**Value of biaxial strain in the (001) plane giving a required strain normal to the plane for SnO (P4/nmm)**

Sought: the biaxial strain in the (001) plane at which SnO (P4/nmm) has a strain normal to the plane of -1.45 %, within 0.10 %. Calculated with PBE+D3(BJ) in VASP 6.6.1. Calculations can be run at -2, -1, +1 and +2 % only.

The search starts at -1 %, with a result of 0.62 %. The current value is too high. It is known that a crystal that is stretched in a plane usually gets thinner across it. The next setting is therefore +1 %, giving -0.68 %. The last two runs, joined by a straight line, put the target at about +2.2 %. The run at +2 %, nearest available, gives -1.46 %. The result is within the tolerance, and the search stops.